This search looks for the strain along [111] under uniaxial stress at which the birefringence of AlP (zinc blende) equals 0.017, to within 0.003. All runs are done with PBEsol in VASP 6.6.1. The available settings are 0, +1.2, +2.4 and +3.6 %, and no others can be run.

The first setting is 0 %, and it gives 0.000. The first run used a setting at one end of the range, and its result was too low. Only settings on one side of it remain. The next run uses +1.2 % and gives 0.016. That lies within the tolerance around the target of 0.017. The search stops here.